Using PBEsol in the unnamed plane-wave code, we look for the biaxial strain in the (010) plane at which Si2N2O (Cmc2_1) has a density of 2.823 g/cm³, give or take 0.007 g/cm³. The workflow supports runs at -3, -2, -1 and 0 % and at no other settings.

We start at 0 %, which gives 2.779 g/cm³.

So far the result is too low. We know that stretching a crystal usually lowers its density, and that points the search toward -1 %. The run with -1 % gave 2.823 g/cm³.

With that, the result is within the tolerance and the search is done.